Calculations with WC in ABINIT, done for one candidate at a time, are used to find which of 14 crystals that contain aluminium has a band gap of 5.3 eV, within 0.2 eV. All calculations use structures relaxed beforehand with PBEsol.

Known values of mean atomic mass for all candidates:

| candidate | mean atomic mass (u) |
|---|---|
| AlInO3 (R3m) | 38 |
| AlGa3As2P2 (Cm) | 56 |
| GaAlP2 (P3m1) | 40 |
| MgAl2O4 (spinel) | 20 |
| YScAlN3 (P3m1) | 34 |
| YAlO3 (P3m1) | 33 |
| AlInAs2 (P-4m2) | 73 |
| LuYScAlO6 (R3) | 43 |
| AlGaAsP (Pmm2) | 51 |
| AlAgSe2 (I-42d) | 73 |
| TaAlCo2 (P4/mmm) | 81 |
| Al4AsP3 (P3m1) | 34 |
| TiAl2Ag (P-6m2) | 52 |
| ScAl2GaN4 (P-42m) | 28 |

Guiding the choice is a trend seen in earlier results for crystals that contain aluminium: a higher mean atomic mass mostly goes with a smaller band gap.

First comes AlAgSe2, whose band gap comes out as 1.0 eV. Since the result is too low, the next candidate has a lower mean atomic mass. ScAl2GaN4, with 28 u, gives 3.0 eV. Too low. Moving to a lower mean atomic mass, the next choice is MgAl2O4 (20 u), which yields 5.2 eV. MgAl2O4 meets the target with 5.2 eV, after three runs.